**Band gap of Bi2Sb2Te3Se3 (single layer) as a function of biaxial strain in its plane**

A target band gap of 0.438 eV, with a tolerance of 0.006 eV, is set for Bi2Sb2Te3Se3 (single layer). The required biaxial strain in its plane is located by calculations with PBEsol in VASP. Before these calculations, the structures were relaxed with PBE. Only the settings -1.6, -0.8, 0, +0.8 and +1.6 % are available for runs.

The search is started at 0 %, where 0.409 eV is obtained. The value lies below the target. To establish the direction, a further run is made at +0.8 %, which gives 0.363 eV. A straight-line estimate through the last two points gives about −0.50 %. The nearest available setting is −0.8 %, and it yields 0.425 eV. The change was in the right direction but too small. A further step to −1.6 % is made and gives 0.439 eV. The result is close enough to 0.438 eV, so the search is ended. In total, four runs were made. An interpolation between the runs gives about −1.543 % for exactly 0.438 eV.